At which biaxial strain in the (111) plane does the band gap of Rb3NaMg4F12 (Im-3m) reach 6.418 eV, within 0.010 eV? I answered this with PBE calculations in GPAW. The only settings available for runs are 0, +0.75, +1.5 and +2.25 %.

I began with 0 % and got 6.653 eV. Since the starting setting was already an extreme one and the result was too high, I could only move in one direction. The next run, with +0.75 %, gives 6.579 eV. A straight line through the last two runs reaches the target at about +2.38 %. The nearest setting available is +2.25 %, which gives 6.423 eV. This meets the target of 6.418 eV within the tolerance, and I stopped after three runs.